**The biaxial strain in the (100) plane that gives TiO2 (P4_2/mnm) a chosen band gap**

For TiO2 (P4_2/mnm), the aim is to locate the biaxial strain in the (100) plane at which the band gap equals 2.19 eV within 0.01 eV. The runs below were done with r2SCAN in the unnamed plane-wave code. For this question the available runs cover -3, -1.5, 0, +1.5 and +3 % only.

The first run, at 0 %, gives 2.22 eV. Since the result is too high and one run cannot indicate the direction, -3 % is tried next, with the result 2.44 eV. Since the step led away from the target, the next setting, +1.5 %, lies on the opposite side. It gives 2.21 eV. The last step went the right way but not far enough, so the next run is at +3 %, further on, and gives 2.18 eV. The result lies within the allowed deviation from the target, so the search ends after four runs.